## Effective hole mass among crystals that contain gallium

Which of 11 crystals that contain gallium has an effective hole mass of 0.214 mₑ, within 0.040 mₑ? Candidates are calculated one after another with PBE in FLEUR. Relaxed structures served as input, obtained beforehand with PBEsol. Earlier calculations give the band gap of each candidate, as listed below.

| candidate | structure | band gap (eV) |
|---|---|---|
| Sc2AlGaO6 | P-6m2 | 3.27 |
| Al2GaInO6 | P-3m1 | 2.72 |
| Cs2LiGaCl6 | R-3m | 3.16 |
| Y2ScGaN4 | R-3m | 0.58 |
| GaP | zinc blende | 1.58 |
| GaAl3N4 | P-43m | 3.44 |
| LiGaS2 | R-3m | 1.25 |
| Y6ScGaN8 | P2/m | 0.32 |
| Y2ScGaN4 | R3m | 0.58 |
| LiGaO2 | P4/mmm | 1.13 |
| AlGa2N3 | I-4m2 | 2.45 |

For crystals that contain gallium, earlier results show that the effective hole mass is mostly larger where the band gap is larger. This rule guides which candidate comes next.

The first candidate is AlGa2N3, with an effective hole mass of 0.470 mₑ. Too high a value calls for a smaller band gap. The candidate GaP, with 1.58 eV, is calculated next and gives 0.215 mₑ. Here the crystal that was looked for is found, and no further candidates are needed.